## Locating the strain along [110] under uniaxial stress at which TeO2 (P4_12_12) attains a prescribed band gap

Calculations with PBEsol in GPAW 26.7.0 are used to determine the strain along [110] under uniaxial stress at which TeO2 (P4_12_12) attains a band gap of 2.80 eV, to within 0.01 eV. Runs are possible at no settings other than -3.6, -2.4, -1.2 and 0 %, so the question can be answered only to within the spacing of this set.

We begin at 0 %, where the calculation gives 2.90 eV.

The search began at an end of the available settings, where the result proved too high. With every remaining option on the opposite side, the natural next step was -2.4 %, and it produced 2.81 eV. The value is within the tolerance, so the search stops at this point.